Among 15 films with (110) faces, the aim is an ionisation energy of 3.60 eV within 0.10 eV. Candidates are calculated one after another with PBEsol in Quantum ESPRESSO.

Known values of band gap, from earlier calculations, are collected in the table below for all candidates.

| candidate | crystal structure | film | band gap (eV) |
|---|---|---|---|
| Sc2InN3(110) | I4/mmm | 6.8 Å | 1.31 |
| SnPbTe2(110) | P4/mmm | 9.6 Å | 0.24 |
| BaS(110) | rock salt | 9.1 Å | 2.07 |
| NaCl(110) | rock salt | 4.0 Å | 4.55 |
| BiVO4(110) | I4_1/amd | 5.2 Å | 3.24 |
| Hg2TeSe(110) | – | 9 Å, Te at the surface | 0.42 |
| CsI(110) | CsCl type | 6.4 Å | 3.54 |
| InAs(110) | zinc blende | 4.3 Å | 1.49 |
| Rb4HCl3(110) | P4/mmm | 12.9 Å | 2.99 |
| LiCl(110) | rock salt | 3.6 Å | 5.26 |
| In2Tl3I5(110) | – | 15 Å, In at the surface | 0.92 |
| Li2SiO3(110) | Cmc2_1 | 4.7 Å | 3.93 |
| YScN2(110) | P4/mmm | 4.7 Å | 0.28 |
| Ga3AsP2(110) | Cmc2_1 | 7.6 Å | 1.60 |
| KF(110) | rock salt | 7.5 Å | 4.75 |

Guiding the choice is a trend seen in earlier results for films with (110) faces: a larger band gap mostly goes with a higher ionisation energy.

For LiCl(110), the first candidate, the result is 6.99 eV. Too high. Moving to a smaller band gap, the next choice is In2Tl3I5(110) (0.92 eV), which yields 5.05 eV. This is too high, so a crystal with a smaller band gap comes next: YScN2(110), whose band gap is 0.28 eV. It gives 2.84 eV. The last two results, joined by a straight line, point to a band gap of about 0.50 eV. Taking Hg2TeSe(110) (0.42 eV), the closest remaining, gives 4.78 eV. In total, four runs were made. The results of those runs and the rule used to choose candidates suggest that the wanted crystal should have a band gap from 0.28 eV to 0.42 eV. No candidate left untried lies in that range. The closest result was 2.84 eV, for YScN2(110).